Here the target is a bulk modulus of 185 GPa for Si3Ge3N8 (C2), within 3 GPa, and the quantity we vary is the share of Si replaced by Sn. Calculations are done with MACE-MPA-0 in MACE. Keep in mind that calculations are available only at 0, 33.3, 66.7 and 100 %, so the answer has to be one of these settings.

Starting at 0 %, we find 210 GPa. Result of the first run, at an extreme setting: too high. Settings on one side are therefore excluded, and 66.7 % is run next. It gives 174 GPa. Fitting a straight line to the last two results suggests 46 %. Rounding to the nearest available setting, we run 33.3 % and get 185 GPa. That is close enough to the target of 185 GPa, and the search ends after three runs.